The biaxial strain in the (11-20) plane is sought at which the strain normal to the plane of GaInO3 (R3c) comes to 1.128 %, to within 0.200 %. Runs use PET-MAD-S 1.6+D3(BJ) with UPET. Calculations are available only at -3, -1.5, +1.5 and +3 %.

First run: +3 %, giving -2.330 %. The value so far is too low. Since a crystal that is stretched in a plane usually gets thinner across it, the next run uses -1.5 %, which gives 1.136 %. This value is close enough to 1.128 %, so no further runs are needed. Total: two runs. Exactly 1.128 % would lie at about -1.49 %, interpolated between the runs.